Searching sheets that contain iodine for a wanted ionisation energy

Among 10 sheets that contain iodine, we looked for one with an ionisation energy of 5.3 eV, within 0.1 eV. The ionisation energy was calculated with PBEsol in GPAW, candidate by candidate.

The table shows the mean nearest-neighbour distance of the candidates, as found in earlier calculations.

```
candidate    mean nearest-neighbour distance (Å)
ZnCdI4                                     2.859
HgGeI4                                     2.986
Bi2PICl2                                   2.729
TaNbSe2S2I4                                2.536
PbIF                                       2.801
Ge2IBr3                                    2.825
ZrHfP2ICl                                  2.602
GeI2                                       2.979
AsI3                                       2.848
InI3                                       2.913
```

We relied on a trend seen in sheets that contain iodine. Where the mean nearest-neighbour distance was larger, the ionisation energy was mostly higher too. The next candidate was picked on that basis.

ZnCdI4 was calculated first. The ionisation energy was 6.1 eV. The result was above the target. We chose ZrHfP2ICl, whose mean nearest-neighbour distance was smaller at 2.602 Å. It gave 5.6 eV. This was too high. We picked TaNbSe2S2I4, with a smaller mean nearest-neighbour distance of 2.536 Å. The result was 5.1 eV. The target window for mean nearest-neighbour distance was set at 2.536 Å to 2.602 Å. It followed from the earlier results and the rule that guided the search. No candidate left untried had a mean nearest-neighbour distance inside it. The nearest value was TaNbSe2S2I4's, 5.1 eV. The search ended there.